**The density of crystals of space group I4/mmm and a search for a target value**

This part looks for a crystal among 8 crystals of space group I4/mmm whose density is 3.7 g/cm³, with a tolerance of 0.5 g/cm³. Candidates are calculated one after the other with PBE, using the unnamed plane-wave code.

The mean atomic mass of each candidate is already known and is listed in the table below.

```
candidate  mean atomic mass (u)
LaB2                       53.5
TaNb4N5                    62.3
Ca2ZnN2                    34.7
Na4LiF5                    19.4
NbGe2                      79.4
ZnPb3                     171.7
FePt2                     148.7
Pt3Rh5                    137.5
```

Previous results for crystals of space group I4/mmm indicate that the density is mostly higher where the mean atomic mass is higher. This relation guided the search. Starting with Na4LiF5, the density comes out as 2.6 g/cm³. The value is too low. The next choice is therefore Ca2ZnN2, which has a higher mean atomic mass of 34.7 u, and its result is 3.5 g/cm³. This result is close enough to the target of 3.7 g/cm³, so the search ends with this crystal after two runs.